A target formation energy among crystals of three elements

This search looks through 14 crystals of three elements for a formation energy of −1.398 eV/atom, within 0.060 eV/atom. I ran r2SCAN calculations in the unnamed plane-wave code for one candidate after another. From earlier calculations I already have the mean nearest-neighbour distance for every candidate, as shown in the following table.

```
candidate              mean nearest-neighbour distance (Å)
Ga2InN3 (C222_1)                                      1.99
In2Cu3Au3 (Amm2)                                      2.67
Mg5ZnTe6 (P-31m)                                      2.94
CrMoC2 (P4/mmm)                                       2.11
ZrHfCu (I4mm)                                         2.82
CdSiPb (P6_3/mmc)                                     2.96
HfSiO4 (P2)                                           1.71
TiAl4Cu (I4/mmm)                                      2.63
HfNiGe (half-Heusler)                                 2.52
Cr2NiO3 (P-3m1)                                       2.11
ZrTiC (R3m)                                           2.18
CaCu2S2 (P-3m1)                                       2.46
ZnGaAu (half-Heusler)                                 2.62
Zr3MoN4 (P-6m2)                                       2.23
```

I guide the choice by a trend seen in earlier results for crystals of three elements: those with a larger mean nearest-neighbour distance mostly have a higher formation energy.

Starting candidate: HfSiO4, result −3.227 eV/atom.

To bring the value up, I picked CaCu2S2, with a larger mean nearest-neighbour distance (2.46 Å), and got −1.117 eV/atom.

By a linear estimate from the last two results, the target corresponds to a mean nearest-neighbour distance near 2.36 Å. The closest candidate left is Zr3MoN4, at 2.23 Å. It gave −1.412 eV/atom.

With this result inside the tolerance, I have found the crystal, after three runs.